Our goal here: a band gap of 1.684 eV for W2SeS3 (single layer), within 0.010 eV, by choosing the right share of W replaced by Mo. All runs are done with optB88-vdW in SIESTA. Structure relaxation was done beforehand, using r2SCAN. You can pick from 0, 25, 50, 75 and 100 %, and no other settings are possible for the runs.

Starting at 100 %, we obtain 1.489 eV.

The first run, at the outermost setting, gave a value that is too low. With that, the search can only move in one direction. Next comes 75 %, with a result of 1.504 eV.

Still short of the target, though moving the right way. At 50 %, further along, the result is 1.532 eV.

The last step went the right way but not far enough, so we go further, to 25 %. That gives 1.601 eV.

We moved in the right direction but are not there yet. The next run, further on at 0 %, gives 1.690 eV.

This is within the tolerance of the target, so the search stops here.